I want to find the pressure at which SrF2 (fluorite) has a minimum direct gap of 7.85 eV, within 0.04 eV. For this, I run revPBE calculations in FLEUR. For the structures, I used those obtained earlier by relaxation with PBEsol. I can run the calculations only at the following settings: 0, 3, 6 and 12 GPa.

My first calculation is at 0 GPa, with a result of 7.45 eV. 3 GPa is my second choice: the first run sat at one end of the available settings and returned a value that was too low, so the remaining options all lie on one side. The run with 3 GPa gives 7.66 eV.

The linear estimate from the last two runs is about 5.7 GPa. The closest setting is 6 GPa. It gives 7.85 eV. This is close enough to 7.85 eV, so no further run is needed.

I list the complete sequence of runs below, in the order in which I performed them.

| pressure (GPa) | minimum direct gap (eV) |
|---|---|
| 0 | 7.45 |
| 3 | 7.66 |
| 6 | 7.85 |